## Pressure required for a target lattice parameter a in Ti2CN (P4/mmm)

Calculations with SevenNet-0 in SevenNet 0.13.0 determine the pressure at which Ti2CN (P4/mmm) has a lattice parameter a of 3.0248 Å, to within 0.0010 Å. The available settings are limited to 0, 2, 4, 6 and 8 GPa.

First run, at 0 GPa: 3.0329 Å. Pressure usually shortens the lattice parameters. With the value too high, the next run uses 4 GPa and gives 3.0183 Å.

From a straight line through the two latest results, the target is expected near 2.2 GPa. At 2 GPa, the nearest setting available, the result is 3.0255 Å. The result lies within tolerance. Total: three runs.

The table gives every run in chronological order.

```
pressure (GPa)   a (Å)
0               3.0329
4               3.0183
2               3.0255
```